Target: a basal-plane Drude plasma energy of 3.651 eV ± 0.008 eV for ZrH2 (I4/mmm). Runs with PBEsol in the unnamed code vary the strain along [001] under uniaxial stress until the target is met. Runs are possible only at -3.6, -2.4, -1.2 and 0 %.

The first run, at −1.2 %, gives 3.722 eV.

The value is too high. To learn which way it moves, we run at −2.4 % as well and obtain 3.783 eV.

The linear estimate from the last two runs is about +0.2 %. We run at 0 %, the closest available setting, and get 3.650 eV.

This meets the target of 3.651 eV within the tolerance, and the search stops.